The aim is to identify which of 10 crystals that contain chlorine has a minimum direct gap of 6.04 eV within 0.20 eV. Candidates are calculated one after another with r2SCAN+D3(BJ) in VASP. The geometries are those obtained from an earlier relaxation with PBE.

The candidates are listed below together with their mean atomic mass, which is known beforehand.

| candidate | structure | mean atomic mass (u) |
|---|---|---|
| Li2ClF | P4/mmm | 17.1 |
| K2CuBiCl6 | Fm-3m | 56.3 |
| CuAuCl2 | P4/mmm | 82.9 |
| LiGaAsCl | I2_12_12_1 | 46.8 |
| CuAg3Br2Cl2 | R-3m | 77.2 |
| CuAgCl2 | P4/mmm | 60.6 |
| CsCdI2Cl | Pmmm | 106.9 |
| Li4BrCl3 | R-3m | 26.8 |
| CsKTeCl6 | F-43m | 56.9 |
| Li4AgCl5 | R-3m | 31.3 |

Candidates are selected using a trend found in earlier results for crystals that contain chlorine: those with a higher mean atomic mass mostly have a smaller minimum direct gap.

The calculation of CsCdI2Cl is carried out first and gives 2.20 eV. This result is below the target, so a crystal with a lower mean atomic mass is taken next: CuAgCl2, whose mean atomic mass is 60.6 u. It gives 1.35 eV. The result for CuAgCl2 moved away from the target, contrary to the rule of thumb, which shows that the mean atomic mass is not the only factor. The search is continued. A lower mean atomic mass is sought in the next candidate because the last result lies below the target. This leads to Li2ClF, with 17.1 u, which gives 7.36 eV. A linear estimate from the last two results places the target near a mean atomic mass of 26.7 u. The closest remaining candidate is Li4BrCl3, at 26.8 u, which yields 5.90 eV. The search ends here, since this crystal reaches the target of 6.04 eV within the tolerance after four runs.